The question addressed here is at which biaxial strain in the (100) plane the density of CoPdSi2 (P2_1) comes to 7.49 g/cm³, allowing a deviation of 0.01 g/cm³. Calculations with PBEsol, run in VASP 6.6.1, are used to answer it. Runs can be carried out at 0, +1, +2 and +3 % and at no other settings.

The first run, at 0 %, gives 7.55 g/cm³. The result up to here was too high. Given that stretching a crystal usually lowers its density, the appropriate next setting was +1 %, and it gave 7.49 g/cm³. With this the search was complete, since the result is within the tolerance.